The question is at what share of As replaced by P the mean nearest-neighbour distance of GaAlAs2 (Pmc2_1) equals 2.424 Å, give or take 0.005 Å. Each run is a MACE-MPA-0 calculation in MACE. Calculations can be done at 0, 25, 50, 75 and 100 % and at no other setting.

Run one is at 50 % and yields 2.409 Å. That is too low. One run alone does not tell which way to go, so the next is at 100 %. It gives 2.383 Å. Drawing a straight line through the last two results gives roughly 21 %. The nearest setting we can use is 25 %, and it gives 2.435 Å. No available setting hits 2.424 Å. It lies between the results of the neighbouring settings 25 % and 50 %, and both miss the tolerance. Closest is 25 % at 2.435 Å. By linear interpolation, the target would be reached at about 36 %.